**Ba2ZrTiO6 (Fm-3m): reaching a target mean nearest-neighbour distance by varying the strain along [001] under uniaxial stress**

Here I looked for the strain along [001] under uniaxial stress that gives Ba2ZrTiO6 (Fm-3m) a mean nearest-neighbour distance of 2.1650 Å, allowing a deviation of 0.0020 Å. All runs used SevenNet-0+D3(BJ) in SevenNet 0.13.0. One thing to be aware of is that the setting cannot be varied freely. Runs are possible at -3.6, -2.4, -1.2 and 0 % and at no other values.

A first run at 0 % gives 2.1900 Å.

The current result is too high, and stretching a crystal usually moves its atoms apart. Putting those two together, the next setting to try was −2.4 %. It gave 2.1704 Å.

Drawing a straight line through the last two results puts the target at roughly −3.1 %. The closest setting I could use is −3.6 %, and it gives 2.1609 Å.

Between −3.6 % and −2.4 % there is no setting left to try, and neither result is within the tolerance of the target. The target, 2.1650 Å, lies between them. The nearest result is that of −3.6 %, 2.1609 Å, and a linear interpolation puts the crossing at about −3.1 %.

So you can follow the steps, I have put all the runs in a table in the order they were made.

\begin{tabular}{lr}
\hline
strain (\%) & mean nearest-neighbour distance (Å) \\
\hline
0 & 2.1900 \\
-2.4 & 2.1704 \\
-3.6 & 2.1609 \\
\hline
\end{tabular}